### Finding the thickness of a film with (110) faces at which ZnO (zinc blende) reaches a set band gap

Using PBE in the unnamed plane-wave code, runs at several settings of thickness of a film with (110) faces are made until the band gap of ZnO (zinc blende) lies within 0.020 eV of 1.362 eV. The setting must be one of 4.9, 6.5, 8.2 and 9.8 Å, as no other runs are possible.

Run one is made at 8.2 Å and gives 1.244 eV. Too low so far. A second run at 4.9 Å, needed to see the direction, gives 1.514 eV. The runs at 4.9 Å and 8.2 Å bracket the target. A run at 6.5 Å, between them, gives 1.360 eV. Here the result meets the target of 1.362 eV within the tolerance, and the search is finished.

Each run mentioned above appears in the following table, in the order it was made.

```
thickness (Å),band gap (eV)
8.2,1.244
4.9,1.514
6.5,1.360
```